Matching a required work function among films that contain niobium

Task: find which of 11 films that contain niobium has a work function of 3.851 eV, within 0.070 eV. Work function is calculated one candidate at a time with PBEsol in Quantum ESPRESSO. The mean nearest-neighbour distance of each candidate is known from earlier calculations and is listed below.

| candidate | crystal structure | film | mean nearest-neighbour distance (Å) |
|---|---|---|---|
| Hf2Ti2NbC5(010) | Imm2 | 8.9 Å | 2.16 |
| NbW(010) | Cmme | 9.1 Å | 2.72 |
| NbAl3(100) | I4/mmm | 5.7 Å | 2.69 |
| Nb2WMo2(0001) | R-3m | 9.2 Å | 2.62 |
| LiNbO2(11-20) | P6_3/mmc | 4.3 Å | 1.93 |
| NbW2Mo2(010) | Fmm2 | 6.7 Å | 2.69 |
| HfTiNbN3(010) | Imm2 | 6.5 Å | 2.10 |
| HfNb2CN2(001) | Immm | 18.8 Å | 2.17 |
| NbC(10-10) | NiAs type | 5.4 Å | 2.14 |
| NbP(110) | I4_1md | 5.9 Å | 2.45 |
| Ta3NbC4(010) | C2/m | 6.3 Å | 2.12 |

In earlier results for films that contain niobium, the mean nearest-neighbour distance and the work function mostly rise together. A candidate with a larger mean nearest-neighbour distance is therefore expected to have a larger work function.

NbW2Mo2(010) is calculated first and gives 4.820 eV. To bring the value down, HfNb2CN2(001) (mean nearest-neighbour distance 2.17 Å, so smaller) is tried: 3.349 eV. NbP(110) follows, chosen for its larger mean nearest-neighbour distance of 2.45 Å. Result: 3.888 eV. This is close enough to 3.851 eV. The crystal sought has been found after three runs.